At which biaxial strain in the (110) plane does the mean nearest-neighbour distance of BaCaTi2O6 (P4/mmm) come to 2.097 Å, within 0.002 Å? This is determined by calculations with PBE in Quantum ESPRESSO 7.5. No settings other than -2.4, -1.6, -0.8 and 0 % can be run.

A first run at 0 % gives a value of 2.117 Å. The result so far is too high, and stretching a crystal usually moves its atoms apart. On that basis the search continues with −0.8 %, which returns 2.107 Å. The last two runs, joined by a straight line, point to roughly −1.60 %. Run at −1.6 %: 2.097 Å. The search ends here, since the result is close enough to the target. Total: three runs.

All runs from this section are given below in order of execution.

\begin{tabular}{lr}
\hline
strain (\%) & mean nearest-neighbour distance (Å) \\
\hline
0 & 2.117 \\
-0.8 & 2.107 \\
-1.6 & 2.097 \\
\hline
\end{tabular}